## Which of the crystals of four elements has the formation energy we are after

Among 12 crystals of four elements, I looked for one with a formation energy of -0.7160 eV/atom, within 0.1000 eV/atom, calculating one at a time with revPBE in Quantum ESPRESSO.

Here is the mean nearest-neighbour distance for each candidate, taken from earlier calculations:

| candidate | mean nearest-neighbour distance (Å) |
|---|---|
| Sc6SiSnB (P-6) | 2.717 |
| Nb3AlPtMo3 (R3) | 2.604 |
| NbMoCN (P3m1) | 2.212 |
| ZrPtRuSi2 (I-4m2) | 2.498 |
| ZrNiRuSi2 (I-4m2) | 2.464 |
| LaYAl2O6 (R32) | 2.014 |
| SrRu2PbO6 (Amm2) | 2.125 |
| TiNbCN (P3m1) | 2.206 |
| Ba2HfTiO6 (Fm-3m) | 2.210 |
| Nb3AlPtW3 (R3) | 2.615 |
| NbWCN (P3m1) | 2.217 |
| Zr6SiSnB (P-6) | 2.727 |

The guide here was a trend from earlier results for crystals of four elements, in which a larger mean nearest-neighbour distance mostly comes with a higher formation energy.

I started with Sc6SiSnB, which gave -0.4316 eV/atom.

Too high, so I picked Nb3AlPtW3, whose mean nearest-neighbour distance of 2.615 Å is smaller. Its result was -0.1552 eV/atom.

That moved away from the target. So for Nb3AlPtW3 the mean nearest-neighbour distance alone doesn't decide it. To bring the value down, I chose ZrNiRuSi2, with a smaller mean nearest-neighbour distance of 2.464 Å, and it gave -0.7677 eV/atom.

This one fits, and the search ended after three runs.